The mean nearest-neighbour distance of Mg2Si (antifluorite) as a function of shear strain between [001] and [110]: locating a target value

This protocol describes a search for the shear strain between [001] and [110] at which the mean nearest-neighbour distance of Mg2Si (antifluorite) equals 2.7301 Å within 0.0030 Å. All runs use CHGNet 0.3.0 in the chgnet package. Keep in mind that calculations are possible at 0, +1.5, +3 and +4.5 % and at no other settings.

Run 1 is made at 0 %. Result: 2.7550 Å. Because the opening run was made at an extreme setting and already gave a value that is too high, the search can only move in one direction. We continue with +3 %, which yields 2.7249 Å. The target lies between the results at 0 % and +3 %, so we try +1.5 %, which lies between them. It gives 2.7392 Å. The target of 2.7301 Å is enclosed by the results for +1.5 % and +3 %, two neighbouring settings, but the tolerance is met by neither. The nearer result belongs to +3 % and is 2.7249 Å. If one joins the two results by a straight line, it crosses the target at about +2.5 %.

The table below lists every run described above, in the order in which it was made.

```
strain (%)  mean nearest-neighbour distance (Å)
0                                        2.7550
3                                        2.7249
1.5                                      2.7392
```